A bulk modulus of 142 GPa, within 5 GPa, is sought among 10 crystals that contain aluminium. The bulk modulus of each candidate is obtained separately from a PET-OMat-S calculation in UPET.

Earlier calculations give the formation energy of each candidate, as listed in the table below.

```
candidate,formation energy (eV/atom)
Al3AsP2 (P3m1),-0.5708
ScAlInN3 (C2/c),-0.8607
CrAl8W (C2/m),-0.1118
Al3NiCuRh (P4mm),-0.6470
TaAlGa2 (I-4m2),-0.2368
Nb3AlPtMo3 (Pmm2),-0.2636
AlCuSn (Ima2),0.0123
TaAl2Rh (P4/mmm),-0.4651
Al4CoNi3 (Im-3m),-0.6304
Al5Ag (P2/m),-0.0054
```

The choice is guided by earlier results for crystals that contain aluminium, in which the bulk modulus mostly falls as the formation energy rises.

The crystal CrAl8W comes first, and its bulk modulus turns out to be 112 GPa. Since the result lies below the target, the next candidate should have a lower formation energy. The crystal Nb3AlPtMo3, with -0.2636 eV/atom, gives 193 GPa. Following a straight line through the last two results, the target should lie at a formation energy of about -0.1680 eV/atom. The nearest candidate still available is TaAlGa2, with -0.2368 eV/atom, and it gives 133 GPa. After three runs, the closest result remains that of TaAlGa2, at 133 GPa. The search rule and the values obtained so far indicate that the wanted crystal has a formation energy between -0.2636 eV/atom and -0.2368 eV/atom, and as no untried candidate lies in that range, the search ends without a match.